We searched among 13 crystals that contain antimony for one with a minimum direct gap of 2.8 eV, within 0.1 eV, calculating the minimum direct gap with PBE in Quantum ESPRESSO 7.5 for one candidate at a time.

Each candidate's mean atomic mass was known beforehand and is given in the table below.

| candidate | structure | mean atomic mass (u) |
|---|---|---|
| Ga10SbAsP8 | Pm | 57 |
| KMgSb | P4/nmm | 62 |
| Al4SbAs2P | R3m | 51 |
| Li3SbO4 | Pmn2_1 | 26 |
| Al3Ga2Sb2As3 | Cm | 69 |
| Al4InSb5 | R3m | 83 |
| Na2Sr6BiSbO12 | R-3 | 50 |
| AlGa2SbP2 | I-4m2 | 58 |
| Li2TaSbO6 | P4/m | 41 |
| K3SbTe4 | R3c | 94 |
| Cs2InSbBrCl5 | I4mm | 76 |
| Al4SbAs3 | Cm | 57 |
| SrMg2Sb2 | P-3m1 | 76 |

Earlier results for crystals that contain antimony show that those with a higher mean atomic mass mostly have a smaller minimum direct gap, and this trend guided the choice among the candidates. The first candidate, SrMg2Sb2, gives a minimum direct gap of 1.5 eV. As the value lies below the target, the search continued with Na2Sr6BiSbO12, which has a lower mean atomic mass of 50 u and gives 2.2 eV. Going by a linear estimate through the last two results, the target lies at a mean atomic mass near 28 u. Among the remaining crystals, Li3SbO4 is closest with 26 u, and it gives 2.8 eV. This crystal is therefore the one sought, and the search ended after three runs.